## A screen of crystals that contain gallium for a desired minimum direct gap

Among 14 crystals that contain gallium, the search is for a crystal with a minimum direct gap of 1.2 eV, within 0.1 eV, and the candidates are taken one by one and calculated with PBE using VASP 6.6.1. Previous calculations supply the volume per atom of all candidates considered here, which are listed in the following table.

```json
[
  {"candidate": "Zn2Ga2CdGeO8", "structure": "Cm", "volume per atom (Å³)": 11.7},
  {"candidate": "Ga5SbP4", "structure": "Imm2", "volume per atom (Å³)": 22.4},
  {"candidate": "NbGaO4", "structure": "I-4m2", "volume per atom (Å³)": 12.8},
  {"candidate": "ScAl2GaN4", "structure": "P4mm", "volume per atom (Å³)": 9.7},
  {"candidate": "ScGaO3", "structure": "P6_3/mmc", "volume per atom (Å³)": 11.4},
  {"candidate": "GaHO2", "structure": "Pnnm", "volume per atom (Å³)": 8.0},
  {"candidate": "Ga8As7P", "structure": "Cm", "volume per atom (Å³)": 23.3},
  {"candidate": "Y3Al2GaO9", "structure": "P-3m1", "volume per atom (Å³)": 10.6},
  {"candidate": "Al5GaN6", "structure": "Cm", "volume per atom (Å³)": 10.8},
  {"candidate": "Sc2GaIn2Sb5", "structure": "Imm2", "volume per atom (Å³)": 35.2},
  {"candidate": "Na2GaCoO4", "structure": "P-3m1", "volume per atom (Å³)": 10.2},
  {"candidate": "CaGa2Si2O8", "structure": "P-3c1", "volume per atom (Å³)": 13.8},
  {"candidate": "AlGa3As2P2", "structure": "Pm", "volume per atom (Å³)": 22.2},
  {"candidate": "Ga2AsP", "structure": "C2", "volume per atom (Å³)": 22.2}
]
```

For crystals that contain gallium, earlier results indicate that a larger volume per atom mostly comes with a smaller minimum direct gap. This relation is used to direct the search.

1. Starting with Al5GaN6, the calculation gives a minimum direct gap of 3.6 eV.
2. The result is too high, so a candidate with a larger volume per atom is needed, and Ga8As7P, at 23.3 Å³, gives 0.3 eV.
3. With the value too low, the next choice is CaGa2Si2O8, which has a smaller volume per atom of 13.8 Å³ and gives 3.8 eV.
4. Because the value exceeds the target, Ga5SbP4 is tried next, since its volume per atom of 22.4 Å³ is larger. It returns 0.5 eV.
5. The result is too low, so a candidate with a smaller volume per atom is needed, and AlGa3As2P2, at 22.2 Å³, gives 1.1 eV.

This is accordingly the crystal that the search set out to find.